## SiO2 (P1): strain normal to the plane against biaxial strain in the (001) plane

For SiO2 (P1), the strain normal to the plane should be 0.9 %, within 0.1 %. Which biaxial strain in the (001) plane gives this? PET-MAD-S 1.6 calculations in UPET are used to find out. Runs are possible only at -1, -0.5, +0.5 and +1 %.

The calculation at +0.5 % comes first. It gives -0.4 %. The current value is too low. Physics tells us that a crystal that is stretched in a plane usually gets thinner across it. This points to -1 %, which gives 0.9 %. The search ends here. At -1 %, the value is 0.9 %, within the tolerance.